We search for the strain along [111] under uniaxial stress that brings the mean nearest-neighbour distance of Si7Ge (P-43m) to 2.3551 Å. The tolerance is 0.0010 Å. All runs use PBE in GPAW. Calculations can be done for -2, -1, 0, +1 and +2 % and for no other setting.

At -1 %, the first run yields 2.3677 Å. The current value is too high. The next setting follows from physics, because stretching a crystal usually moves its atoms apart. We choose -2 %. It yields 2.3557 Å. This falls within the tolerance of the target value, 2.3551 Å. The search ends after two runs.